We ask at which biaxial strain in the (001) plane the density of C (diamond) reaches 3.58 g/cm³, within 0.01 g/cm³, and answer with LDA calculations in SIESTA 5.4.2. The answer has to come from a fixed set of settings, because runs are possible only at -2, -1, 0, +1 and +2 %.

The first run, at +2 %, gives 3.46 g/cm³. The last value is too low, and stretching a crystal usually lowers its density. So we step to +1 %, where the calculation returns 3.52 g/cm³. The last two runs, joined by a straight line, put the target at about 0.0 %. We take 0 % as the nearest setting and find 3.58 g/cm³. With this value inside the tolerance, the search is complete after three runs.

Here are all the runs from this section, in the order we carried them out.

```
strain (%)	density (g/cm³)
2	3.46
1	3.52
0	3.58
```